At which share of As replaced by Sb does the transverse speed of sound of CdSiAs2 (I-42d) come to 2.39 km/s, within 0.02 km/s? Runs with PBEsol in VASP were made to find out. No runs were possible between or beyond the listed settings, which were 0, 25, 50, 75 and 100 %.

The first run, at 0 %, gave 2.52 km/s. After the first run at an extreme setting gave a value that was too high, the search was limited to settings on one side. The result for 25 % was 2.39 km/s. The value lay within the tolerance, which ended the search.